Among 14 crystals that contain indium, the aim is to find a crystal with a band gap of 2.838 eV, within 0.100 eV. Each candidate is calculated in turn, using mBJ in VASP 6.6.1. The geometries entering the workflow had already been relaxed using PBE, not the method of the property calculations. For all candidates the mean atomic mass is known in advance, as the following table shows.

| candidate | mean atomic mass (u) |
|---|---|
| Al2GaInN4 (I-42m) | 37 |
| GaIn2BiSe6 (R3) | 98 |
| AlIn2SbAs2 (Imm2) | 88 |
| In3SbAs2 (P3m1) | 103 |
| Al2InN3 (P-3m1) | 35 |
| AlIn2Cu3O6 (C2/m) | 45 |
| AlGaInP3 (Cm) | 51 |
| InAlN2 (Pna2_1) | 42 |
| Al3InSb2P2 (Cm) | 63 |
| InAgSeS (I2_12_12_1) | 83 |
| Sc5InN6 (Cmmm) | 35 |
| AlInBi2 (P-4m2) | 140 |
| In4AsP3 (Cm) | 78 |
| AlGaIn2N4 (I-42m) | 48 |

Since, among crystals that contain indium, the band gap has mostly been smaller where the mean atomic mass is higher, the workflow takes this into account when choosing the next candidate.

The first candidate is InAlN2, whose band gap comes out as 2.519 eV. Since the result lies below the target, a crystal with a lower mean atomic mass is taken next: Al2InN3, at 35 u, which gives 3.324 eV. The linear estimate from the last two results is a mean atomic mass of about 39 u. Among those left, Al2GaInN4 lies closest (37 u) and gives 2.779 eV. With this value the crystal meets the requirement, and no further candidates need to be calculated.